This search asks at which pressure BaHfAl2O6 (P4/mmm) reaches a lattice parameter a of 3.64 Å, within 0.01 Å. VASP with revTPSS supplies the values. Only the settings 0, 5, 10 and 20 GPa are available for a run, and the search stays within them.

A first run at 0 GPa returns 3.74 Å. So far the value is too high. We know that pressure usually shortens the lattice parameters. This points to 5 GPa as the next setting, and it yields 3.71 Å. From a straight line through the last two points, the target lies at about 16.7 GPa. The nearest setting, 20 GPa, gives 3.64 Å. The search ends here, since the result matches 3.64 Å within the tolerance.

The table below lists every run described above, in the order in which we make them.

\begin{tabular}{lr}
\hline
pressure (GPa) & a (Å) \\
\hline
0 & 3.74 \\
5 & 3.71 \\
20 & 3.64 \\
\hline
\end{tabular}